Finding the right biaxial strain in the (010) plane for a chosen strain normal to the plane in TaCo3Ir3Mo (Amm2)

At which biaxial strain in the (010) plane does the strain normal to the plane of TaCo3Ir3Mo (Amm2) reach 0.6 %, to within 0.1 %? Calculations with MACE-MPA-0 in MACE 0.3.16 can answer that. The calculations can only be run at a fixed set of settings: -1.5, -0.75, +0.75 and +1.5 %.

To begin with, a calculation at +1.5 % yields −1.0 %. The result so far is too low, and physics points the way: a crystal that is stretched in a plane usually gets thinner across it. Moving accordingly to −0.75 % gives 0.6 %. With that, the target of 0.6 % is met within the tolerance after two runs.